Problem: at which biaxial strain in the (001) plane does the density of Al4SbAs3 (P-43m) reach 3.815 g/cm³, to within 0.005 g/cm³? This is answered by calculations with PBEsol in VASP. Only -0.75, 0, +0.75 and +1.5 % may be used as settings for the runs.

A first calculation at 0 % yields 3.860 g/cm³. So far the result is too high, and stretching a crystal usually lowers its density. This points to +1.5 %, where we obtain 3.805 g/cm³. The results at 0 % and +1.5 % bracket the target. At +0.75 %, between them, we obtain 3.832 g/cm³. The target of 3.815 g/cm³ falls between the results for +0.75 % and +1.5 %, which are adjacent settings, yet neither result is within the tolerance. We therefore report the closest, +1.5 %, at 3.805 g/cm³. Linear interpolation between the two places the target at roughly +1.22 %.